**Searching among crystals of space group P6_3/mmc that contain aluminium for a chosen formation energy**

The task is to pick out, from 15 crystals of space group P6_3/mmc that contain aluminium, one that has a formation energy of −0.38 eV/atom within 0.06 eV/atom. We calculate the formation energy for a single candidate at a time with r2SCAN, run in the unnamed plane-wave code. The mean nearest-neighbour distance of each candidate is already known from earlier calculations, and the table below lists it.

```
candidate  mean nearest-neighbour distance (Å)
TiNb2AlC2                                 2.28
AlInCd2O5                                 2.04
TiAl3                                     2.76
AlCuS2                                    2.20
Zn4AlInO7                                 1.95
Ta2Al3Pt                                  2.63
Hf2AlN                                    2.41
Ta2Al3Ni                                  2.58
Ti4AlN3                                   2.18
Zr2Al3C4                                  2.11
Ti3Al3C5                                  2.05
Al2Re                                     2.54
Sc2Al                                     2.91
Mo2AlN                                    2.31
Nb2Al3Ni                                  2.57
```

To choose among the candidates, we rely on earlier results for crystals of space group P6_3/mmc that contain aluminium. In those, a larger mean nearest-neighbour distance has mostly been accompanied by a higher formation energy.

We begin with Ta2Al3Ni, whose formation energy comes out as −0.53 eV/atom. The result is too low. Following our rule, we turn to Ta2Al3Pt, which has a larger mean nearest-neighbour distance of 2.63 Å, and obtain −0.70 eV/atom. The result for Ta2Al3Pt has moved away from the target, against our rule of thumb, which shows that the mean nearest-neighbour distance is not all that matters. We continue the search from here. To bring the value up toward the target, we pick a crystal with a larger mean nearest-neighbour distance, namely TiAl3 with 2.76 Å. It yields −0.36 eV/atom. Since this result falls within the tolerance, we have found the crystal that matches −0.38 eV/atom, after three runs.